### Which of the films with (010) faces has the wanted ionisation energy?

Among 15 films with (010) faces, the one with an ionisation energy of 5.19 eV is to be found, to within 0.08 eV. The candidates are calculated one at a time in SIESTA with AM05. A different method, PBEsol, had been used to relax the crystal structures before these calculations were made.

The table below gives the band gap for each candidate, as obtained in earlier calculations.

| candidate | crystal structure | film | band gap (eV) |
|---|---|---|---|
| Ba2TaBiO6(010) | C2/m | 9.0 Å | 1.0 |
| BaAg2SnSe4(010) | I222 | 11.1 Å | 1.0 |
| GaInS3(010) | Cc | 6.7 Å | 1.7 |
| AlGaIn3P5(010) | Cm | 8.1 Å | 1.3 |
| TiPdSi2(010) | Pmc2_1 | 4.8 Å | 0.2 |
| CdHg2Te3(010) | Imm2 | 20.7 Å | 0.6 |
| HfSnS4(010) | Pc | 6.3 Å | 0.8 |
| Ge2PNO(010) | Cc | 9.3 Å | 1.3 |
| VTlO3(010) | Pbcm | 11.0 Å | 2.7 |
| SrCaCd4Sb4(010) | C2/m | 9.4 Å | 0.9 |
| In3SbP2(010) | Imm2 | 19.4 Å | 0.5 |
| ZrO2(010) | Pnma | 5.1 Å | 3.6 |
| MgSiN2(010) | Pna2_1 | 12.9 Å | 3.2 |
| SiGeAs2O(010) | Cc | 12.7 Å | 0.9 |
| SnPb2TeSe2(010) | Imm2 | 12.4 Å | 0.8 |

For films with (010) faces, the band gap and the ionisation energy have mostly risen together in earlier results: a larger band gap went with a higher ionisation energy. The next candidate is chosen on this basis.

The search is started with SiGeAs2O(010). Its ionisation energy comes out as 5.09 eV. A larger band gap should bring the value up, so Ba2TaBiO6(010) is chosen, with 1.0 eV. Its result is 4.08 eV. With Ba2TaBiO6(010), the search has moved away from the target, contrary to the rule of thumb. Band gap is thus only a rough guide, and further candidates are tried. A larger band gap should bring the value up, so GaInS3(010) is chosen, with 1.7 eV. Its result is 6.20 eV. This result is too high, so a crystal with a smaller band gap is chosen next: AlGaIn3P5(010), whose band gap is 1.3 eV. It gives 5.23 eV. The crystal that was sought has thus been found.